Searching crystals that contain cadmium for a given formation energy

Which of 12 crystals that contain cadmium has a formation energy of −0.520 eV/atom, within 0.030 eV/atom? I worked through them one at a time with PBE calculations in the unnamed code. From earlier calculations I already had the mean nearest-neighbour distance of each candidate:

```
candidate            mean nearest-neighbour distance (Å)
Ca2CdHgS4 (P3m1)                                   2.616
CdSn3Te4 (Pm-3m)                                   3.167
ZnCdPt2 (P4/mmm)                                   2.725
La2CdNiSb4 (P-4m2)                                 3.009
ZnCd2O3 (Imm2)                                     2.072
MgCd2O3 (P3m1)                                     2.102
CdPbS2 (R-3m)                                      2.829
CdCu2GeO4 (P-3m1)                                  1.901
Cd4Sn2TeSeS4 (Amm2)                                2.700
Mg2ZnCdSe4 (Pm)                                    2.551
Cd2PbSe2S (I-4m2)                                  2.690
ZnCd3Hg2Te6 (P3m1)                                 2.823
```

In earlier results for crystals that contain cadmium, the ones with a larger mean nearest-neighbour distance mostly had a higher formation energy, which is what I used here.

First I calculated CdCu2GeO4 and got −0.696 eV/atom. The value is too low, so ZnCd2O3 is tried next for its larger mean nearest-neighbour distance of 2.072 Å. It gives −1.121 eV/atom. That result for ZnCd2O3 goes against the trend, so the mean nearest-neighbour distance alone doesn't decide it. I continued from this point. To bring the value up, Cd2PbSe2S is chosen for its larger mean nearest-neighbour distance (2.690 Å). Result: −0.520 eV/atom. That matches −0.520 eV/atom, so this is the crystal I was after, found in three runs.